**The band gap of crystals of space group I-42m that contain tellurium compared with a target value**

Using HSE06 in the unnamed code, we calculate the band gap of 10 crystals of space group I-42m that contain tellurium one by one until one reaches 2.1 eV, within 0.1 eV. For each candidate, the formation energy is already known from previous calculations:

| candidate | formation energy (eV/atom) |
|---|---|
| Ca2AlAgTe4 | -1.0041 |
| Al4GeSb2Te | -0.2785 |
| NaZn2AlTe4 | -0.6766 |
| CdCu2GeTe4 | -0.3048 |
| Zn2AlAuTe4 | -0.5133 |
| CdAu2GeTe4 | -0.1991 |
| Al2CuAgTe4 | -0.4819 |
| Cu2HgPbTe4 | -0.2145 |
| CdCu2SiTe4 | -0.3126 |
| CdAg2GeTe4 | -0.2680 |

Within crystals of space group I-42m that contain tellurium, the band gap has mostly been smaller where the formation energy is higher, according to earlier results. This rule, limited to crystals of space group I-42m that contain tellurium, steers the choice of candidates. The first calculation, for Al2CuAgTe4, gives a band gap of 1.5 eV. The result falls short, and the next choice is Zn2AlAuTe4, whose formation energy of -0.5133 eV/atom is lower. It yields 1.6 eV. That is too low, so the next candidate has a lower formation energy: NaZn2AlTe4, with -0.6766 eV/atom. It gives 2.1 eV. With this result the search is complete, and this is the crystal that was looked for.